Sought here is a crystal among 10 sheets that contain hafnium with an ionisation energy of 5.5 eV, within 0.1 eV. Values come from PBE+D3(BJ) in the unnamed plane-wave code, one candidate at a time. Listed below is the band gap for each candidate, taken from earlier calculations.

| candidate | form | band gap (eV) |
|---|---|---|
| ZrHf2S6 | 2 layers | 1.061 |
| ZrHf2TiS8 | 2 layers | 0.583 |
| ZrHfSn2S8 | single layer | 1.311 |
| Hf3Se5S | 2 layers | 0.478 |
| Hf3SeS5 | 2 layers | 0.871 |
| ZrHfS4 | 3 layers | 1.001 |
| HfPt2S6 | single layer | 1.262 |
| HfPt2Se6 | single layer | 0.722 |
| Hf4PtSe2S8 | single layer | 0.856 |
| Hf4Se3S5 | 3 layers | 0.711 |

Earlier results for sheets that contain hafnium show that those with a larger band gap mostly have a higher ionisation energy. This guides the choice. A first calculation, for ZrHfS4, returns 6.3 eV. Since the result exceeds the target, Hf3Se5S follows, with a smaller band gap of 0.478 eV, and yields 5.5 eV. This is the crystal that was looked for. It meets 5.5 eV, and the search needed two runs.